Finding the biaxial strain in the (0001) plane at which Al2PN (P3m1) attains a chosen in-plane stress

This section concerns the biaxial strain in the (0001) plane needed for the in-plane stress of Al2PN (P3m1) to reach 4.5 GPa, within a tolerance of 0.5 GPa. I ran LDA calculations in GPAW at successive settings. Calculations can be carried out only at the following settings: -2, -1, +1 and +2 %.

I started the search at -2 %, which gave -5.0 GPa. It is known that more stretching needs more tensile stress. As my value so far was too low, I moved to -1 %, where the calculation gave -2.3 GPa.

The result approached the target but did not reach it. Going on to +2 % gave 4.5 GPa. This is close enough to 4.5 GPa to fall within the tolerance, so no further runs were needed.

All runs described above are collected below in the order in which they were made.

| strain (%) | in-plane stress (GPa) |
|---|---|
| -2 | -5.0 |
| -1 | -2.3 |
| 2 | 4.5 |